Here we have 11 crystals that contain vanadium. We want one whose Young's modulus is 130 GPa, give or take 20 GPa. The runs use PBEsol in Quantum ESPRESSO 7.5, one candidate at a time. Earlier calculations give the formation energy of each candidate. The table below lists them.

| candidate | structure | formation energy (eV/atom) |
|---|---|---|
| VAlFe2 | Heusler | -0.456 |
| Ta3VC4 | Cmmm | -0.617 |
| NbVMo | I4mm | -0.067 |
| VH2 | fluorite | -0.326 |
| VAlO4 | Cmcm | -2.671 |
| VN | WC type | -1.412 |
| ScV2BrN2 | P-6m2 | -1.096 |
| VRuSb | half-Heusler | -0.196 |
| V3Pt | Pm-3n | -0.454 |
| VBS4 | I-4 | -0.437 |
| Nb2VB6 | R-3m | -0.763 |

For crystals that contain vanadium, earlier results link formation energy and Young's modulus. Where the formation energy is higher, the Young's modulus is mostly lower. This helps us pick candidates.

First we calculate VAlO4. Its Young's modulus is 175 GPa. Too high. We need a higher formation energy, so we take VN (-1.412 eV/atom). It gives 672 GPa. Against the rule of thumb, VN takes us away from the target. The formation energy is not the only factor. The search continues. Since the value exceeds the target, the search moves to a higher formation energy and takes NbVMo (-0.067 eV/atom). Its result is 130 GPa. The result is close enough to 130 GPa, and the search stops here.